**Searching crystals that contain niobium for a given maximum zone-centre phonon frequency without LO shift**

Calculations with PET-OMAD-S in UPET, done one candidate at a time, were used to find which of 13 crystals that contain niobium has a maximum zone-centre phonon frequency without LO shift of 180.90 cm⁻¹, within 30.00 cm⁻¹. Mean atomic mass is available for all candidates beforehand:

```
candidate	structure	mean atomic mass (u)
TaNb	P2_1/m	137
Ta2NbSi2C5	Imm2	57
NbRuCN	P-6m2	55
NbWC	P3m1	96
TaNb5CN5	P3m1	61
NbWMo2	Pm	117
Ti2NbMoSi4	Pmm2	50
NbAl6W	P4/mmm	55
NbP	WC type	62
TaNbRuN3	Amm2	69
NbNiSi	half-Heusler	60
Mg2Nb2O7	C2/m	31
KNbH3	cubic perovskite	27
```

For crystals that contain niobium, previous results show a trend: higher mean atomic mass, mostly lower maximum zone-centre phonon frequency without LO shift. The choice of candidates follows it.

The first run, for TaNbRuN3, gives 580.40 cm⁻¹.

That is above target. Next is NbWMo2, with a higher mean atomic mass of 117 u. Result: 257.72 cm⁻¹.

From a straight-line estimate the target should lie at a mean atomic mass of about 128 u. Next is TaNb (137 u), giving 184.45 cm⁻¹.

That is close enough to 180.90 cm⁻¹ to be within the tolerance, so this crystal is the one sought.